# Worked example: the share of N replaced by C at which Zr3HfN4 (Cmmm) reaches a given lattice parameter c

Worked exercise: using PBE in VASP, determine the share of N replaced by C for which the lattice parameter c of Zr3HfN4 (Cmmm) equals 3.237 Å to within 0.004 Å. The calculations can be carried out only at the following settings: 0, 25, 50, 75 and 100 %.

A first calculation at 100 % yields 3.320 Å. The opening run, at an extreme setting, gave too high a value. That leaves settings on a single side. Next is 50 %, with a result of 3.280 Å. The last step went the right way but not far enough, so we go further, to 0 %. This gives 3.238 Å. This lies within the tolerance, so we are finished after three runs.